### Determination of the thickness of a film with (001) faces required for a target density of states near the Fermi level in Nb (bcc)

Calculations at the LDA level with GPAW were used to find the thickness of a film with (001) faces for which the density of states near the Fermi level of Nb (bcc) equals 0.916 states/eV per atom to within 0.020 states/eV per atom. No runs are possible at settings other than 4.9, 9.8, 14.7 and 19.6 Å.

A value of 1.270 states/eV per atom resulted from the initial run at 19.6 Å. The first run sat at the edge of the available settings and exceeded the target. The search therefore moved inward to 9.8 Å, where the result was 1.019 states/eV per atom. The direction of the last step was correct, but a larger change was needed. At 4.9 Å, a value of 0.904 states/eV per atom was found. The deviation from the target of 0.916 states/eV per atom is smaller than the tolerance, and the search was stopped at this point.